The question is which of 9 crystals that contain titanium has a volume per atom of 9.679 Å³ within 0.100 Å³. To answer it, we calculate the volume per atom with MACE-MPA-0 in MACE, taking the candidates one by one. To steer the search we use the mean atomic mass, which is already known for every candidate, as shown in the table below.

| candidate | mean atomic mass (u) |
|---|---|
| Zr4Ti2NbN7 (R-3m) | 46.5 |
| Ba2ZrTiO6 (Amm2) | 51.0 |
| TiInH2O4 (Pm) | 28.6 |
| Ba2TiO4 (I4/mmm) | 55.2 |
| ZrTi2Pb3O9 (Pm) | 63.5 |
| ZrTi2PbO6 (P4/mmm) | 49.0 |
| Y2TiMnO6 (P4/mmm) | 37.7 |
| Ti2SiPbO6 (P4/mmm) | 42.7 |
| Sr3Ti2O7 (I4/mmm) | 39.2 |

Since earlier results for crystals that contain titanium mostly pair a higher mean atomic mass with a larger volume per atom, we can use the mean atomic mass to steer the search among these candidates.

The search opens with ZrTi2Pb3O9, whose calculated volume per atom is 14.800 Å³.

Since the result is too high, Y2TiMnO6 comes next. Its mean atomic mass of 37.7 u is lower. The calculation gives 11.862 Å³.

This is too high, so a crystal with a lower mean atomic mass is chosen next: TiInH2O4, with a mean atomic mass of 28.6 u. It gives 9.745 Å³.

Since this is within the tolerance of the target, this crystal is the one we were looking for.